At which pressure does the density of LaCu2 (P6/mmm) reach 7.44 g/cm³, within 0.02 g/cm³? Calculations with PET-OMat-S in UPET 0.3.1 answer this. Runs could be performed at 0, 1, 2 and 3 GPa and at no other settings.

Starting at 0 GPa, the value obtained is 7.11 g/cm³. Here the value was too low, and pressure raises the density. The next setting chosen on that basis was 2 GPa, giving 7.33 g/cm³. On a straight line through the two latest results, the target falls at about 3.0 GPa, and the run at 3 GPa, the nearest available setting, gives 7.43 g/cm³. The result falls within the tolerance, which concluded the search.